## Searching films with (100) faces that contain germanium for a wanted ionisation energy

We looked for a crystal with an ionisation energy of 5.03 eV, give or take 0.10 eV, among 10 films with (100) faces that contain germanium. Candidates were calculated one by one with HSE06 in VASP. For the structures, we relied on a prior relaxation with PBE.

Earlier calculations give the band gap of each candidate, listed below.

| candidate | crystal structure | film | band gap (eV) |
|---|---|---|---|
| SiGe2(100) | Pmn2_1 | 6.0 Å, H-capped | 2.255 |
| Si3Ge2Sn(100) | Imm2 | 6.1 Å, H-capped | 1.793 |
| Mg6SiGe2(100) | Immm | 4.5 Å | 0.837 |
| Si3GeSn2(100) | Imm2 | 8.3 Å, H-capped | 1.418 |
| Sc2GeTe2Se2(100) | Imm2 | 8.5 Å | 1.122 |
| SiGe2Sn(100) | C2/m | 20.5 Å, H-capped | 0.677 |
| SiGe(100) | Pnma | 9.8 Å, H-capped | 1.379 |
| Si2Ge(100) | I-4m2 | 7.9 Å, H-capped | 1.933 |
| GeSnO4(100) | Pmn2_1 | 9.3 Å | 1.883 |
| SiGeO4(100) | P2_1 | 13.2 Å | 2.710 |

For films with (100) faces that contain germanium, earlier results point to a rule: a larger band gap usually means a higher ionisation energy. That guides the choice of candidates. We start with SiGeO4(100), which gives 7.82 eV. That is too high, so next comes a crystal with a smaller band gap: SiGe(100), at 1.379 eV. It gives 4.84 eV. A linear estimate from the last two results points to a band gap of about 1.464 eV. The closest remaining candidate is Si3GeSn2(100), at 1.418 eV, and it gives 4.84 eV. The result is below the target, so the next candidate should have a larger band gap. Si3Ge2Sn(100), with 1.793 eV, comes out at 5.02 eV. So this is the crystal we were looking for.